Among 13 crystals that contain nickel, a crystal with a shear modulus of 50 GPa (tolerance 3 GPa) is sought. Each candidate is calculated separately with PBE in CP2K.

The candidates and their formation energy, as obtained in earlier calculations:

```
candidate              formation energy (eV/atom)
TiNiSn (half-Heusler)                      −0.478
CoNiSi (half-Heusler)                      −0.019
Hf2NiRu (Heusler)                          −0.614
NiPdGe2 (Pmn2_1)                           −0.316
LuNiSb (half-Heusler)                      −0.841
TiNiSi (half-Heusler)                      −0.760
AlNiCu (I4mm)                              −0.334
CoNi3Sn4 (R3)                               0.123
VNiSi (half-Heusler)                       −0.333
NiCu2 (fluorite)                            0.447
Ni3PtSiGe3 (Pm)                            −0.364
LaNi2PbS6 (Fm-3m)                          −0.570
NiPdSi4 (R-3m)                             −0.213
```

In earlier results for crystals that contain nickel, crystals with a higher formation energy mostly had a lower shear modulus, and this is used to direct the search. Starting with CoNi3Sn4, the calculation yields a shear modulus of 6 GPa. The value is too low. TiNiSn, with its lower formation energy of −0.478 eV/atom, is calculated next and yields 65 GPa. Linear estimate: target at formation energy ≈ −0.325 eV/atom. Nearest remaining candidate: VNiSi, formation energy −0.333 eV/atom. Result: 75 GPa. The value for VNiSi deviates from the trend expected from its formation energy. Factors other than formation energy evidently contribute. The search goes on. To lower the result, CoNiSi is chosen, whose formation energy is higher (−0.019 eV/atom). Its value is 14 GPa. Assuming a linear relation between the last two points gives −0.204 eV/atom. The remaining candidate closest to this in formation energy is NiPdSi4 (−0.213 eV/atom). Its value is 23 GPa. Since the value falls short of the target, the search moves to a lower formation energy. NiPdGe2, at −0.316 eV/atom, gives 49 GPa. This is the crystal that was looked for. No further candidates are examined.